The question is at which share of Te replaced by Se the maximum zone-centre vibration frequency of ZnTe (zinc blende) reaches 199 cm⁻¹, within 2 cm⁻¹. We answer it with PBEsol calculations in GPAW. For this question, only the settings 0, 25, 50, 75 and 100 % are open to us in the runs.

Run 1 is made at 0 %. Result: 184 cm⁻¹. The first run used a setting at one end of the available range, and its result came out too low. Only settings on one side are left to try, so the next run uses 25 %. It gives 193 cm⁻¹.

A straight line through the last two runs reaches the target at about 42 %. The nearest available setting is 50 %, which gives 200 cm⁻¹. This lies within the tolerance around the target of 199 cm⁻¹, so the search ends after three runs.